This section locates, by PBE calculations in GPAW, the pressure for which the volume per atom of V2Ni (antifluorite) equals 14.1 Å³ within 0.1 Å³. Calculations are available only at 0, 3, 6 and 12 GPa.

Starting at 0 GPa, we obtain 14.6 Å³. It is known that pressure lowers the volume per atom. As the result was too high, the search moved to 6 GPa and obtained 14.1 Å³. The result meets the target of 14.1 Å³ within the tolerance, ending the search after two runs.